**Selecting from crystals of space group P2/m by maximum zone-centre phonon frequency without LO shift**

The task is to find which of 11 crystals of space group P2/m has a maximum zone-centre phonon frequency without LO shift of 225 cm⁻¹, within 9 cm⁻¹. The maximum zone-centre phonon frequency without LO shift is calculated for one candidate at a time, with PET-MAD-S 1.6 in UPET.

Earlier calculations give the mean nearest-neighbour distance for every candidate. They are listed below.

\begin{tabular}{lr}
\hline
candidate & mean nearest-neighbour distance (Å) \\
\hline
NbMo5 & 2.7205 \\
Sc5InN6 & 2.2389 \\
VMo3N4 & 2.1266 \\
YAl2InN4 & 2.1423 \\
Sc5GaN6 & 2.2032 \\
Ti2TaNbN4 & 2.1332 \\
Sc5AlN6 & 2.1814 \\
NaLi2F3 & 2.0863 \\
AlAgB4C4 & 1.6848 \\
ScAl2InN4 & 2.1083 \\
HfTiRu2O8 & 1.9832 \\
\hline
\end{tabular}

The choice of candidates is guided by earlier results. For crystals of space group P2/m, those with a larger mean nearest-neighbour distance mostly have a lower maximum zone-centre phonon frequency without LO shift.

Candidate 1 is VMo3N4, with a maximum zone-centre phonon frequency without LO shift of 576 cm⁻¹. The result is too high. So the search turns to a larger mean nearest-neighbour distance. The choice is NbMo5, at 2.7205 Å. Its result is 221 cm⁻¹. This value is close enough to the target. No further crystal is checked.